Task: find the biaxial strain in its plane at which SnO (single layer) has an electron affinity of 2.582 eV ± 0.020 eV, using PBE in ABINIT 10.8.3. No setting other than 0, +1.5, +3 and +6 % can be run.

We start at 0 % and obtain 2.348 eV.

An extreme setting was tried first. Its result falls short of the target, which leaves settings on one side only. Next: +1.5 %, with 2.440 eV.

A straight line through the last two results points to roughly +3.8 %. We take +3 %, the nearest setting available, and get 2.579 eV.

That meets the target 2.582 eV within the tolerance. Search complete after three runs.